The change in volume per atom of HgPbS2 (R-3m) as a function of pressure

At what pressure would the change in volume per atom of HgPbS2 (R-3m) reach -6.8 %, within 0.3 %? Calculations with LDA in the unnamed plane-wave code were used to find out. Only a fixed set of settings was available for the simulations: 2, 4, 6 and 8 GPa.

The first run, at 8 GPa, gave -8.3 %. An extreme setting opened the search and produced a value below the target. The next step therefore went the only way left, to 6 GPa, where the result was -6.6 %. This matched -6.8 % closely enough, and the search was complete. An interpolation between the runs put the exact value of -6.8 % at about 6.24 GPa.